**Search over thickness of a film with (010) faces for a chosen density of states near the Fermi level of Ta2WCN2 (Amm2)**

I want the thickness of a film with (010) faces that brings the density of states near the Fermi level of Ta2WCN2 (Amm2) to 0.876 states/eV per atom, within 0.020 states/eV per atom, and I find it through PBEsol calculations in VASP. Only the following settings can be used for a run: 4.4, 5.8, 7.3 and 8.8 Å.

My first run is at 5.8 Å and gives 0.512 states/eV per atom. Too low so far. I need a second point to see the direction, and the run at 8.8 Å gives 0.456 states/eV per atom. Since the result moved away from the target, I go the other way, to 4.4 Å, and get 0.873 states/eV per atom. The value is within the tolerance, which completes the search in three runs.